# Selecting one of the crystals that contain chromium by its density

Among 9 crystals that contain chromium, we look for one with a density of 10.163 g/cm³ within 0.200 g/cm³. The density is calculated for one candidate at a time with SevenNet-0 in SevenNet. The candidates and their known mean atomic masses are listed below.

| candidate | mean atomic mass (u) |
|---|---|
| Ca2CrHgS4 (P4/mmm) | 57.6 |
| CrGe (P2_13) | 62.3 |
| HfTaCrN3 (Imm2) | 75.6 |
| TaCrN2 (P-6) | 65.2 |
| V3Cr5 (P4/mmm) | 51.6 |
| TaCrN2 (P4/mmm) | 65.2 |
| V2CrFe (P4/mmm) | 52.4 |
| Zr2Cr2SiC3 (P3m1) | 43.8 |
| CrFe8W3 (P3m1) | 87.5 |

We rely on a trend found in earlier results for crystals that contain chromium. A higher mean atomic mass there mostly comes with a higher density. This trend informs which candidate to try. For CrGe, the first candidate, the density is 7.602 g/cm³. Too low a result calls for a higher mean atomic mass. The candidate HfTaCrN3, at 75.6 u, gives 11.800 g/cm³. Since the value is too high, TaCrN2 (P-6) is taken next for its lower mean atomic mass of 65.2 u. The result is 10.300 g/cm³. This value is within the tolerance. The search ends with this crystal, after three runs.